**Determination of the strain along [100] under uniaxial stress at which Mn2FeNi3 (Pmmm) attains a given density**

Calculations with PBEsol in VASP 6.6.1 are used to determine the strain along [100] under uniaxial stress at which the density of Mn2FeNi3 (Pmmm) equals 9.123 g/cm³, within 0.009 g/cm³. Only a limited set of settings is available for the calculations, namely -3, -2, -1 and 0 %.

A starting value of 8.953 g/cm³ is obtained at 0 %. It is known that stretching a crystal usually lowers its density. With the current value too low, the setting is therefore moved to -2 %, and 9.067 g/cm³ is obtained.

The linear estimate from the last two runs is about -3.0 %. Since -3 % is the nearest available setting, it is chosen, and it gives 9.127 g/cm³. The target of 9.123 g/cm³ is thus met within the tolerance, and the search is complete after three runs.